Finding the biaxial strain in the (001) plane at which Ti5SnN6 (C2/m) reaches a target mean nearest-neighbour distance

In this protocol the biaxial strain in the (001) plane is varied until the mean nearest-neighbour distance of Ti5SnN6 (C2/m), calculated with PBE in the unnamed plane-wave code, matches 2.145 Å within 0.002 Å. Only the settings 0, +1.5, +3 and +4.5 % are admissible in the runs, which means that the search proceeds over these values alone.

The first run, at 0 %, gives 2.133 Å.

As the current result is too low and stretching a crystal usually moves its atoms apart, the search continues on the side this indicates, with +3 %. That run gives 2.156 Å.

A straight line through the last two runs reaches the target at about +1.6 %. The nearest available setting is +1.5 %, and there the calculation gives 2.145 Å.

That is close enough to the target, so the search stops at this point, having taken three runs.